Locating the strain along [110] under uniaxial stress at which Fe3Pt (Cu3Au type) attains a given maximum atomic spin moment

We seek the strain along [110] under uniaxial stress at which the maximum atomic spin moment of Fe3Pt (Cu3Au type) equals 2.82 μB to within 0.01 μB. The calculations use PBEsol as implemented in SIESTA. Relaxation of the crystal structures had been carried out earlier, with r2SCAN. Runs are limited to 0, +1.5, +3 and +4.5 %, and no intermediate settings are available.

Starting at +4.5 %, we obtain 2.84 μB. A value that is too high at the outermost setting leaves only one direction for the search. The next run therefore used +3 %, and the value obtained was 2.82 μB. The result is within the tolerance of the target value, so no further runs are needed.